# Dependence of the density of ZrO2 (P4_2/nmc) on share of Zr replaced by Hf

The question addressed was at what share of Zr replaced by Hf the density of ZrO2 (P4_2/nmc) would be 9.4 g/cm³, with a tolerance of 0.2 g/cm³. It was answered by a series of r2SCAN calculations in the unnamed code. Only the settings 0, 25, 50, 75 and 100 % were accessible to the calculations.

The search began at 0 %, where the result was 6.0 g/cm³. Since the first run already lay at an end of the range and fell below the target, the remaining choices lay on a single side. The search moved to 50 %, where the result was 8.2 g/cm³.

A linear estimate from the last two runs placed the target near 77 %. The run was made at the closest available setting, 75 %, and gave 9.4 g/cm³. This met the target of 9.4 g/cm³ within the tolerance, and no further runs were made.